Looking through crystals that contain selenium for a given volume per atom

We have 14 crystals that contain selenium and want one whose volume per atom is 30.21 Å³, plus or minus 0.30 Å³. One candidate at a time, we calculate it with PBE in Quantum ESPRESSO.

For each candidate the mean atomic mass is already available, as listed below.

| candidate | mean atomic mass (u) |
|---|---|
| Sr4Se3S (Pm-3m) | 77 |
| LaSbSe2O (P4/nmm) | 87 |
| MgCdSe2 (P3m1) | 74 |
| Hg4TeSeS2 (P3m1) | 134 |
| TaTl3Se4 (I-43m) | 139 |
| CuSeO4 (Cmcm) | 34 |
| Ge3TeSeS (P3m1) | 76 |
| Cd2SeS (Cm) | 84 |
| InAgSe2 (R-3m) | 95 |
| Sc2GaInSe6 (P-3m1) | 75 |
| SrLa4HgSe8 (I-4) | 105 |
| Ge4Te2SeS (C2/m) | 82 |
| InAuSe2 (P3m1) | 117 |
| ZnSe (wurtzite) | 72 |

So for crystals that contain selenium, the earlier results suggest a rule: when the mean atomic mass is higher, the volume per atom is mostly larger too. We use that to pick candidates.

For the first run we take Sc2GaInSe6 and get 26.59 Å³. Too low. We go to a higher mean atomic mass and take InAgSe2, whose mean atomic mass is 95 u. That gives 23.01 Å³. The rule of thumb doesn't hold for InAgSe2: the result got further from the target, so other things matter besides the mean atomic mass. Since that's too low, we look for a higher mean atomic mass. For Hg4TeSeS2 the mean atomic mass is 134 u, and the result is 30.34 Å³. Since the result is within the tolerance of the target value, this is the crystal we wanted.